At which share of S replaced by Te does the shear modulus of BaS (rock salt) reach 21.7 GPa? A deviation of 0.4 GPa is allowed. The runs use PET-OMAD-S in UPET. The settings at which a calculation may be performed are restricted to 0, 25, 50 and 100 %.

The first result is 19.8 GPa. It comes from the run at 50 %.

The value is too low. With one run, the direction is open. A second run at 25 % yields 21.8 GPa.

This is within the tolerance. The search ends here.